For Sr2ZrHfO6 (P2_1/c), the minimum direct gap depends on the biaxial strain in the (001) plane. We look for the setting that gives 4.355 eV, within 0.010 eV, using r2SCAN in VASP 6.6.1. The choice is restricted. Runs are possible at 0, +0.8, +1.6 and +2.4 %, and not at values in between.

Our first run is at 0 %. It yields 4.426 eV. The first setting tried was the outermost one available. The value it produced was too high. Only one direction is left open. The next run uses +1.6 % and returns 4.262 eV. The last two runs define a straight line. It meets the target at about +0.69 %, so we take the nearest setting, +0.8 %. The result is 4.359 eV. We are now within the tolerance, and the search is complete.